## A search through crystals that contain oxygen for a given density

The task is to pick out, among 9 crystals that contain oxygen, one with a density of 2.5 g/cm³, within 0.2 g/cm³. Each candidate is calculated in turn with SevenNet-0+D3(BJ) in SevenNet. The mean atomic mass of all candidates is already available and is shown below.

<table>
<tr><th>candidate</th><th>mean atomic mass (u)</th></tr>
<tr><td>NaTaO3 (cubic perovskite)</td><td>50.4</td></tr>
<tr><td>CaCO3 (R-3c)</td><td>20.0</td></tr>
<tr><td>Zr2HfTiO8 (P2)</td><td>44.7</td></tr>
<tr><td>GaInBi2O6 (P-6m2)</td><td>69.8</td></tr>
<tr><td>HfWSi2O8 (Imm2)</td><td>45.5</td></tr>
<tr><td>LaYI2O2 (Imma)</td><td>85.6</td></tr>
<tr><td>LaAlO3 (I4/mcm)</td><td>42.8</td></tr>
<tr><td>KLaHfTiO6 (Pmm2)</td><td>50.0</td></tr>
<tr><td>Si3GeO8 (P312)</td><td>23.7</td></tr>
</table>

Among crystals that contain oxygen, the mean atomic mass and the density tend to rise together in earlier results, so a higher mean atomic mass points to a higher density. This helps decide where to look. The search starts with GaInBi2O6, which gives 8.0 g/cm³. The value lies above the target. A lower mean atomic mass is needed, and Si3GeO8, with 23.7 u, gives 2.4 g/cm³. This is within the tolerance of the target value, so this crystal is the answer.